Which strain along [0001] under uniaxial stress gives TlFe3Te3 (P6_3/m) a density of 7.58 g/cm³, within 0.01 g/cm³? We address this with PBE calculations in VASP 6.6.1. Calculations are available only at 0, +0.8, +1.6 and +2.4 %.

We start at 0 %. This gives 7.61 g/cm³.
The result to date is too high. The next step follows from the fact that stretching a crystal usually lowers its density. Setting +0.8 % gives 7.58 g/cm³.
With this result inside the tolerance, the search stops.